To see where the density of InGaZnO4 (R3m) comes to 5.98 g/cm³ within 0.02 g/cm³, I varied the biaxial strain in the (11-20) plane and calculated each case with PET-OMat-S in UPET 0.3.1. Any run I do has to be at one of -3, -1.5, 0, +1.5 and +3 %, as no other settings are possible.

I began with 0 %, which gave 6.12 g/cm³. The last result was too high, and since stretching a crystal usually lowers its density, +3 % was the sensible next setting. That run gave 5.92 g/cm³. The last two runs, joined by a straight line, point to about +2.1 %. I went with +1.5 %, the closest I could do, which gave 6.02 g/cm³. I ended without a setting that works. +1.5 % and +3 % are adjacent settings whose results bracket 5.98 g/cm³, yet both miss the tolerance. +1.5 % comes closest at 6.02 g/cm³, and interpolating linearly puts the target near +2.1 %.